Our question is this: which biaxial strain in the (001) plane brings the mean nearest-neighbour distance of MnCd2Te2Se (Imm2) to 2.6658 Å, to within 0.0008 Å? To find out, we run calculations with PBEsol in VASP. One practical point before we go on: calculations can be done only at -3, -2, -1 and 0 %.

We start at 0 % and get 2.6714 Å. The current result is too high. We can use what we know, namely that stretching a crystal usually moves its atoms apart, to pick -2 % as the next setting. It gives 2.6606 Å. Following a straight line through the last two runs, the target should be at about -1.0 %. So we try -1 %, the nearest available setting, and get 2.6658 Å. The run at -1 % gives 2.6658 Å, which meets the target. We can stop here, after three runs.